PBEsol calculations in the unnamed code are used to find, among 8 crystals of space group P4/mmm, one with a Debye temperature of 388.87 K. A result within 10.00 K counts as a match. Candidates are calculated one by one. The mean atomic mass of each candidate is already known and listed below.

```
candidate,mean atomic mass (u)
NiPd,82.6
TiAlW2,110.6
Al5RhW2,75.7
WMoSi2Ge2,80.2
TiNbAl6,37.8
TaVW2,149.9
Ta2IrW,184.5
Ti2Pb2O5,65.6
```

For crystals of space group P4/mmm, the Debye temperature mostly falls as the mean atomic mass rises. Earlier results show this. The choice of the next candidate follows it. The search starts with TiAlW2. The result is 359.04 K. Too low. NiPd is chosen next for its lower mean atomic mass of 82.6 u. The result is 395.54 K. This crystal is the match. The search took two runs.